Screening crystals that contain sulfur for a prescribed formation energy

The aim is to find, among 11 crystals that contain sulfur, a crystal whose formation energy equals −0.5971 eV/atom to within 0.0400 eV/atom. Candidates are evaluated successively by LDA calculations with CP2K 2026.2. The table below lists the previously known mean atomic mass of each candidate.

```
candidate,structure,mean atomic mass (u)
MoTeS,P-3m1,85
Cd6Te3Se2S,C2/m,104
HgPbTeS,P3m1,142
Ga8Se7S,P3m1,71
NaTlS2,R-3m,73
Zn2GaAgS4,I-42m,55
K5Na3S4,P-43m,33
Zn5Te2S3,R3m,68
CdCu3S4,P4mm,54
Ca3GeS,Pnma,45
TiS2,CdI2 type,37
```

The choice of the next candidate is informed by earlier results for crystals that contain sulfur, in which the formation energy tends to be higher where the mean atomic mass is higher. The first candidate is NaTlS2, with a calculated formation energy of −0.6724 eV/atom. The value lies below the target. The next candidate, MoTeS, has a higher mean atomic mass of 85 u and gives −0.5790 eV/atom. Its result meets the target of −0.5971 eV/atom, so this is the crystal that was looked for.